At what thickness of a film with (0001) faces does the net spin moment per atom of Fe2Ni (P-3m1) reach 2.069 μB, within 0.005 μB? Calculations with PBE in VASP are used to answer this. Calculations are available only at 4.9, 7.4, 9.8 and 12.3 Å.

A first calculation at 9.8 Å gives 2.057 μB.

The value is below the target. Since a single run gives no direction, a second run follows at 7.4 Å, with 2.071 μB. This meets the target of 2.069 μB within the tolerance, and no further runs are needed.